One at a time, 8 films that contain bromine are calculated with PBE0@PBE in GPAW until one reaches an ionisation energy of 6.4 eV, within 0.1 eV. Structures come from a prior relaxation with PBE.

From earlier calculations, the candidates have the following band gaps:

| candidate | crystal structure | film | band gap (eV) |
|---|---|---|---|
| Ca2BrF3(010) | – | 8 Å, Br at the surface | 4.7 |
| CsGeBr3(11-20) | R3m | 4.0 Å | 4.5 |
| Li2AgBr3(010) | C2/m | 6.0 Å | 4.8 |
| Mg2PBr(11-20) | R3m | 16.9 Å | 2.3 |
| BaBrCl(100) | P4/nmm | 4.9 Å | 7.1 |
| K3BrCl2(001) | Immm | 20.7 Å | 6.2 |
| SrCa2Br2F4(110) | – | 10 Å, Br at the surface | 6.2 |
| Rb2BrCl(110) | P4/mmm | 14.5 Å | 5.8 |

Within films that contain bromine, earlier results indicate that the ionisation energy is mostly higher where the band gap is larger. This guides which candidate comes next.

The first run, on Ca2BrF3(010), yields 7.2 eV. Too high, so the search moves to a smaller band gap and takes CsGeBr3(11-20) (4.5 eV), which yields 6.7 eV. A smaller band gap should lower the result, so Mg2PBr(11-20) (2.3 eV) follows and gives 5.9 eV. After three runs, the search stops without a result. The results and the search rule place the wanted band gap between 2.3 eV and 4.5 eV. None of the untried candidates lies in this interval. The nearest value came from CsGeBr3(11-20): 6.7 eV.